# Finding the biaxial strain in the (001) plane at which LaYO3 (C2/m) reaches a given effective hole mass

We want to find the biaxial strain in the (001) plane that brings the effective hole mass of LaYO3 (C2/m) to 1.885 mₑ, with a tolerance of 0.005 mₑ, using r2SCAN calculations in VASP 6.6.1. In this exercise the calculations can be carried out only at the settings -3, -2, -1 and 0 %, so the answer must be chosen from among these values.

A first calculation at -1 % yields 1.937 mₑ. The value is above the target. Since one run alone does not show the direction, we try -3 % next and obtain 1.887 mₑ. At -3 % we obtain 1.887 mₑ, within the tolerance of the target, and the search is complete after two runs.